This search varies the pressure for Mg2SiO4 (I4/mmm). The target lattice parameter a is 3.417 Å, within 0.006 Å. Each run is a calculation with PET-OMAD-S in UPET. Only the settings 0, 2.5, 5 and 10 GPa can be computed.

At 0 GPa, the first run gives 3.467 Å. The value so far is too high. Since pressure usually shortens the lattice parameters, the next setting is 2.5 GPa. It gives 3.451 Å. A linear estimate from the last two runs gives about 7.8 GPa. The run is made at 10 GPa, the nearest setting. Result: 3.407 Å. The target lies between the results at 2.5 GPa and 10 GPa. The next run is at 5 GPa, between them. It gives 3.435 Å. Between 5 GPa and 10 GPa there is no further setting. The target 3.417 Å lies between their results. Neither is within the tolerance. We report 10 GPa as the closest, with 3.407 Å. A straight line through the two results gives about 8.2 GPa.